Among 12 crystals that contain aluminium, one with a minimum direct gap of 1.60 eV (tolerance 0.07 eV) is sought. Candidates are calculated one after the other with RPBE in GPAW 26.7.0.

Previous calculations have established the volume per atom of each candidate. These values are collected here.

\begin{tabular}{lr}
\hline
candidate & volume per atom (Å³) \\
\hline
LaAl2BiO6 (Fm-3m) & 11.3 \\
Al2GaAs3 (P3m1) & 24.3 \\
Al2SbAs (P-4m2) & 27.3 \\
AlP (wurtzite) & 21.3 \\
AlIn3N4 (P-43m) & 14.8 \\
GaAlN2 (Pmn2\_1) & 11.6 \\
AlGaCu2O4 (P-3m1) & 11.3 \\
Y3AlN4 (P-43m) & 16.5 \\
Al3GaAs2P2 (Fmm2) & 22.8 \\
InAlN2 (R-3m) & 10.9 \\
Al2InSbAs2 (I-4m2) & 28.3 \\
LaScAl2O6 (Fm-3m) & 10.7 \\
\hline
\end{tabular}

Since earlier results for crystals that contain aluminium show that a larger volume per atom mostly goes with a smaller minimum direct gap, the volume per atom serves as a guide in this search. The first candidate is Al2InSbAs2, and its minimum direct gap comes out as 0.52 eV. This is too low, so a crystal with a smaller volume per atom is next: AlP, whose volume per atom is 21.3 Å³. It gives 2.37 eV. Following a straight line through the last two results, the target should lie near a volume per atom of 24.2 Å³. The closest remaining candidate, Al2GaAs3 at 24.3 Å³, gives 0.90 eV. A straight line through the last two results places the target at a volume per atom of about 22.9 Å³. The closest remaining candidate is Al3GaAs2P2 (22.8 Å³), which gives 1.60 eV. This is within the tolerance: Al3GaAs2P2 has a value of 1.60 eV.